## Adjusting biaxial strain in the (001) plane to reach a target strain normal to the plane in ZrTi3NbN5 (I4mm)

Target for this search: a strain normal to the plane of 0.7 % for ZrTi3NbN5 (I4mm), within 0.1 %, set by choosing the biaxial strain in the (001) plane. The runs are done with r2SCAN in the unnamed code. We can run the calculations at -3, -1.5, +1.5 and +3 %, and at no other settings.

The search begins at +1.5 %, which gives -0.7 %. So far the result is too low. It is known that a crystal that is stretched in a plane usually gets thinner across it. Following this, the search moves to -1.5 % and obtains 0.7 %. Here the result falls within the tolerance around the target 0.7 %, and the search ends.